## A search for mean nearest-neighbour distance among crystals that contain gallium

This search uses PET-OMat-S in UPET 0.3.1 to calculate the mean nearest-neighbour distance of 9 crystals that contain gallium, one at a time, until one comes to 2.493 Å within 0.030 Å. Already known for all candidates is the mean atomic mass, listed below.

| candidate | structure | mean atomic mass (u) |
|---|---|---|
| YScGa2N4 | Pm | 41.17 |
| Sc2Ga3InN6 | R3 | 41.50 |
| Ta3Cr3Ga2 | Pmm2 | 104.79 |
| AlGaCu2Te4 | Pc | 91.77 |
| GaFe2N3 | Imm2 | 37.24 |
| Sc2AlGa3N6 | P3m1 | 34.18 |
| Al2GaH9 | P-3m1 | 11.06 |
| Ga2AsN | R3m | 57.09 |
| LuAl2GaO6 | Cm | 39.47 |

In earlier results for crystals that contain gallium, a larger mean nearest-neighbour distance mostly came with a higher mean atomic mass, so the mean atomic mass serves as a guide.

We start with LuAl2GaO6. Its mean nearest-neighbour distance comes out at 1.841 Å.

Below target. Next is Ta3Cr3Ga2, chosen for its higher mean atomic mass (104.79 u), and it gives 2.479 Å.

With 2.479 Å, the crystal Ta3Cr3Ga2 meets the target. That took two runs in total.